This search looks for the thickness of a film with (001) faces at which the surface energy of HfC (rock salt) equals 1.938 J/m², to within 0.002 J/m². All runs are done with PBEsol in GPAW 26.7.0. Runs can only be done at 4.6, 9.2, 13.8 and 18.4 Å.

The first setting is 4.6 Å, and it gives 2.086 J/m².
The result of the first run, taken at an end of the available settings, is too high. This leaves the settings on one side only. With 13.8 Å, the calculation gives 1.943 J/m².
The direction was right, but the step was too short. Going further to 18.4 Å gives 1.939 J/m².
With 1.939 J/m² at 18.4 Å, the target of 1.938 J/m² is met. In total, three runs were made.